Calculations with PBE in VASP are run on one candidate at a time to find which of 12 crystals that contain zinc has a bulk modulus of 43 GPa, within 2 GPa.

The following table lists the candidates together with their volume per atom, which earlier calculations had already provided.

| candidate | structure | volume per atom (Å³) |
|---|---|---|
| Mg5ZnS6 | Cmmm | 17.631 |
| MgZn4O5 | R-3m | 10.081 |
| ZnHg2SeS2 | P3m1 | 25.828 |
| YZn | CsCl type | 22.932 |
| ZnCdHg2SeS3 | Pmm2 | 25.724 |
| LiZn2Au | Heusler | 15.108 |
| ZnSiS3 | R3c | 17.324 |
| ZnBeS2 | I-42d | 17.102 |
| ZnCd3Te2Se2 | Cmm2 | 31.218 |
| ZnTe | zinc blende | 29.511 |
| Zn3Te2Se | P3m1 | 27.529 |
| MgZn3Se4 | Pmm2 | 24.441 |

For crystals that contain zinc, earlier results show that the volume per atom and the bulk modulus mostly move in opposite directions, with a larger volume per atom usually meaning a lower bulk modulus. This pattern guided which candidates were tried. A first calculation, for ZnHg2SeS2, returns 52 GPa. Since the value lies above the target, the search moves to a larger volume per atom and takes Zn3Te2Se (27.529 Å³), which yields 47 GPa. The last two results, joined by a straight line, point to a volume per atom of about 28.890 Å³. Since ZnTe comes nearest among those left, with 29.511 Å³, it is calculated next and gives 43 GPa. This crystal is the one that was looked for, and the search stopped here.